## Adjusting the thickness of a film with (100) faces to reach a set mean nearest-neighbour distance in Ta8W (I4/mmm)

Using PBEsol in the unnamed code, we determined the thickness of a film with (100) faces required for the mean nearest-neighbour distance of Ta8W (I4/mmm) to equal 2.7557 Å within 0.0030 Å. Runs are available at 4.9, 9.8, 14.7 and 19.6 Å and at no other settings.

An initial calculation at 19.6 Å returned 2.7647 Å.

An extreme setting was used for the first run, and its value exceeded the target. The remaining candidates therefore all lay to one side of it. Moving to 14.7 Å gave 2.7541 Å.

The result is within the tolerance, and no further runs were needed. In total the search took two runs.